The target was a density of 10.96 g/cm³ for Zr3Hf2TaN6 (P3m1), within 0.03 g/cm³, reached by varying the biaxial strain in the (0001) plane. The calculations used SevenNet-l3i5 in SevenNet. Runs were possible only at -4.5, -3, -1.5 and 0 %.

At 0 %, the first run gave 10.55 g/cm³. It is known that stretching a crystal usually lowers its density. Because the current value was too low, -1.5 % was chosen next. It gave 10.76 g/cm³. The last two results, joined by a straight line, pointed to about -2.9 %. The nearest setting was -3 %, which gave 10.98 g/cm³. As this lay within the tolerance, the search stopped here, having used three runs.